Pressure as a means of setting the mean nearest-neighbour distance of Sr2TiO4 (I4/mmm)

The aim is to find, by calculation with CHGNet 0.3.0 in the chgnet package, the pressure for which the mean nearest-neighbour distance of Sr2TiO4 (I4/mmm) equals 2.0915 Å within 0.0020 Å. Calculations are available at 0, 2, 4, 6 and 8 GPa and at no other settings.

Starting at 0 GPa gives a value of 2.1299 Å. The value so far is too high. Since pressure usually brings the atoms closer together, the next setting is 4 GPa, which gives 2.1056 Å. Fitting a straight line to the last two runs gives an estimate of about 6.3 GPa for the target. With 6 GPa as the nearest available setting, the result is 2.0957 Å. Since the value moved towards the target without getting there, 8 GPa, further in the same direction, is tried next and gives 2.0856 Å. Both 6 GPa and 8 GPa, adjacent in the list of settings, give results on opposite sides of the target of 2.0915 Å, and neither is close enough. The nearer is 6 GPa, with 2.0957 Å. Interpolating linearly between them gives about 6.8 GPa.